### Crystals of space group P3m1 screened for a prescribed density

A density of 5.492 g/cm³, within 0.100 g/cm³, is the target of this search among 11 crystals of space group P3m1. For each candidate, the density is obtained from a separate MACE-MPA-0+D3(BJ) calculation in MACE 0.3.16. For all candidates, the mean atomic mass is available in advance, as listed below.

```
candidate,mean atomic mass (u)
AlGa4In3Se8,80.1
Zn2PI,72.2
BiSb5Te6,131.9
Ga6SbAs5,76.2
MgZn2Cd3O6,49.0
Al6SbAs5,54.9
LaScO3,46.4
W3MoTe2Se6,114.7
In6SbAs5,98.8
Mg2Zn4Te3Se3,77.5
AlGaPN,35.4
```

In earlier results for crystals of space group P3m1, the density is mostly higher when the mean atomic mass is higher. The selection of candidates is based on this.

The calculation of Al6SbAs5 is carried out first and gives 3.863 g/cm³.

This result is below the target, so a crystal with a higher mean atomic mass is taken next: AlGa4In3Se8, whose mean atomic mass is 80.1 u. It gives 5.000 g/cm³.

Drawing a straight line through the last two points, the target should sit near a mean atomic mass of 91.0 u. In6SbAs5 is nearest among those left, with 98.8 u, and comes out at 5.520 g/cm³.

With this result inside the tolerance, the crystal is identified as the one sought, after three runs.